## Finding a crystal with a chosen mean nearest-neighbour distance among crystals that contain gallium

Calculations with PET-OMat-S in UPET are used to find which of 12 crystals that contain gallium reaches a mean nearest-neighbour distance of 2.52 Å, within 0.04 Å. We go through the candidates one by one. The mean atomic mass is already known for every candidate. It is listed below.

```
candidate    structure  mean atomic mass (u)
Ga2InAs3        P6_3mc                    80
NaLiGa8           C2/m                    59
Ga5In3P8            Pm                    59
Al5GaSb4AsP         Pm                    66
Al3Ga           P2_1/m                    38
AlGa3SbAsP2       Amm2                    62
GaHO2           Pmn2_1                    26
VGaSiC            P3m1                    40
Sc6GaTe2         P-62m                    66
Hf6Ga2W          P-62m                   155
Al2GaBN4          P3m1                    24
GaInSbAs            Pm                    95
```

Among crystals that contain gallium, a higher mean atomic mass has mostly gone with a larger mean nearest-neighbour distance in earlier results. This helps us decide which candidate to try.

1. First in line is Hf6Ga2W. The calculated mean nearest-neighbour distance is 2.83 Å.
2. We are above the target, so the next crystal should have a lower mean atomic mass. GaInSbAs fits, with 95 u, and gives 2.61 Å.
3. Too high. To bring the value down, we move to a lower mean atomic mass. The next candidate is Ga2InAs3 with 80 u, and it gives 2.52 Å.

That is close enough to 2.52 Å, and the search ends with this crystal.